**Which thickness of a film with (11-20) faces brings ZnCdO2 (R3m) to the wanted electron affinity?**

The task is to find the thickness of a film with (11-20) faces that brings the electron affinity of ZnCdO2 (R3m) to 4.92 eV, within 0.02 eV. Calculations with PBEsol in VASP answer it. At present the workflow accepts just the settings 5, 6.7, 8.4 and 10.1 Å.

The first run, at 8.4 Å, gives 4.97 eV. Since the value is too high and one point gives no direction, we make a second run at 5 Å. It yields 4.66 eV.

Since the target falls between the values at 5 Å and 8.4 Å, the next run is at 6.7 Å. It yields 4.92 eV. This is within the tolerance, so the search ends.